The question is which of 13 crystals of space group C222 has a mean nearest-neighbour distance of 2.739 Å, within 0.010 Å. The mean nearest-neighbour distance is calculated for one candidate at a time with PBEsol in GPAW. The mean atomic mass of each candidate is already known and is listed below.

| candidate | mean atomic mass (u) |
|---|---|
| Al2InAs3 | 65.59 |
| Zn3Te2S | 80.57 |
| Ti2GeO6 | 29.37 |
| In8CuAu | 117.91 |
| ZrHf3Si4Ge4 | 85.80 |
| In3As2P | 87.55 |
| CoCuSn8 | 107.22 |
| GaIn2Bi3 | 154.38 |
| Ti3NbSi8 | 38.43 |
| Al8CuPtIr2 | 71.58 |
| Si4Ge6SnPb | 72.84 |
| Sc2NbVAl4Sb4 | 69.06 |
| NiAgSn8 | 111.62 |

For crystals of space group C222, those whose mean atomic mass is higher have mostly had a mean nearest-neighbour distance that is larger as well, according to earlier results. That guides which candidate comes next.

CoCuSn8 is calculated first and gives 2.674 Å. Too low, so I pick In8CuAu, whose mean atomic mass is higher at 117.91 u. Its result is 2.733 Å. So this is the crystal that fits the target of 2.739 Å. The search ends after two runs.